For 14 crystals of space group P3m1 that contain sulfur, the minimum direct gap is computed one by one with PBE using VASP, until a value of 2.3 eV within 0.1 eV is found. All crystal structures had first been relaxed with PBEsol before the values were calculated. Each candidate is listed with its mean atomic mass, which is known beforehand.

| candidate | mean atomic mass (u) |
|---|---|
| Mg8SeS7 | 31.11 |
| MgCdTeS | 74.09 |
| Cd2SeS | 83.96 |
| CdPbTeS | 119.82 |
| Mg2HgS3 | 57.56 |
| Zn2TeS | 72.60 |
| CdSnTeS | 97.69 |
| Cd8SeS7 | 75.17 |
| MgZn2CdS4 | 49.46 |
| Al2CS | 24.51 |
| ZnHgSeS | 94.25 |
| Zn3CdS4 | 54.60 |
| ZnS | 48.72 |
| CdHgS2 | 94.28 |

In earlier results for crystals of space group P3m1 that contain sulfur, the mean atomic mass and the minimum direct gap mostly change in opposite directions: a higher mean atomic mass is accompanied by a smaller minimum direct gap. The choice of candidates follows this trend.

Starting with CdSnTeS, the result is 0.9 eV. As the value lies below the target, Zn3CdS4 is selected, having a lower mean atomic mass of 54.60 u. It gives 1.7 eV. Too low a value calls for a lower mean atomic mass, and Mg8SeS7, with 31.11 u, is calculated next, yielding 2.8 eV. A straight line through the last two results puts the target at a mean atomic mass of about 41.79 u. Of the remaining candidates, ZnS comes nearest (48.72 u) and gives 2.3 eV. The crystal looked for is thus identified, its result matching the target of 2.3 eV.